The aim of this search is a bulk modulus of 36.62 GPa within 5.00 GPa among 13 crystals of four elements. The bulk modulus of each candidate was calculated individually with PET-OMat-S in UPET 0.3.1.

The mean nearest-neighbour distance of each candidate is known from earlier calculations and is listed below.

| candidate | structure | mean nearest-neighbour distance (Å) |
|---|---|---|
| Sr2ZrHfO6 | P4/mmm | 2.24 |
| Na4Li8Hg3Pb | Pm-3m | 3.00 |
| Co2Ag2SiGe3 | Pm | 2.41 |
| Al3Ga3Sb4As2 | Pmm2 | 2.60 |
| Si5GeSnC5 | P3 | 1.97 |
| Zr2VMn4W | R-3m | 2.63 |
| Ta2Nb3V2C7 | R3m | 2.18 |
| ZnCd2HgS4 | Pc | 2.46 |
| Cs3La2LuS6 | C2/m | 2.97 |
| CoPdSi2Ge2 | R-3m | 2.40 |
| Ga2In2BiAs3 | P3m1 | 2.62 |
| Y2ZnPdSn4 | P4/mmm | 3.15 |
| Ga3In3As4P2 | Cm | 2.49 |

Among crystals of four elements, a larger mean nearest-neighbour distance has mostly gone with a lower bulk modulus in earlier results, and I chose candidates accordingly.

The bulk modulus of Ga3In3As4P2, the first candidate, is 55.34 GPa. To bring the result down, I turned to Al3Ga3Sb4As2, which has a larger mean nearest-neighbour distance of 2.60 Å. Its result is 50.58 GPa. A linear estimate from the last two points gives a mean nearest-neighbour distance of about 2.92 Å, so I chose Cs3La2LuS6, whose mean nearest-neighbour distance of 2.97 Å is the nearest among the remaining candidates. This gives 37.59 GPa. The search therefore ends here, with this crystal as the one sought.